We want to find the biaxial strain in the (0001) plane that brings the density of MgZn2O3 (P3m1) to 4.51 g/cm³, give or take 0.01 g/cm³, using SevenNet-l3i5 in SevenNet. Runs can be done at 0, +0.75, +1.5 and +2.25 %, but not at any setting in between or beyond.

The first run, at +1.5 %, gives 4.49 g/cm³. The current result is too low. Given that stretching a crystal usually lowers its density, the setting 0 % is the sensible next step, and it yields 4.55 g/cm³.

Drawing a straight line through the last two points puts the target near +1.00 %, so we run at +0.75 %, the closest setting available, and get 4.52 g/cm³. That is close enough to the target of 4.51 g/cm³, so the search ends after three runs.